We look among 11 crystals that contain scandium for a density of 2.4 g/cm³ within 0.2 g/cm³, calculating one candidate after another with PET-MAD-S 1.6+D3(BJ) in UPET.

Each candidate's mean atomic mass is known beforehand and given below.

```
candidate    structure  mean atomic mass (u)
YSc2InN4           R3m                  43.7
ScP        zinc blende                  38.0
YSc4N5            I4/m                  33.9
YScInN3           I4mm                  48.5
Sc2BeP2S         P-6m2                  32.2
YScN2             C2/m                  40.5
ScInN2            C2/m                  46.9
Sc3GaN4             Cm                  32.6
Sc2TiPbO6          R32                  44.1
Y2Sc5N7           C2/m                  35.8
ScZnGaO4           R3m                  34.9
```

Guide: for crystals that contain scandium, earlier results show a higher density mostly where the mean atomic mass is higher. The first candidate is YScInN3, with a density of 6.3 g/cm³. To come down, the search turns to a lower mean atomic mass: Sc3GaN4 (mean atomic mass 32.6 u) yields 4.3 g/cm³. Too high. Next is Sc2BeP2S, whose mean atomic mass is lower (32.2 u). Result: 2.5 g/cm³. This crystal is therefore the answer, found after three runs.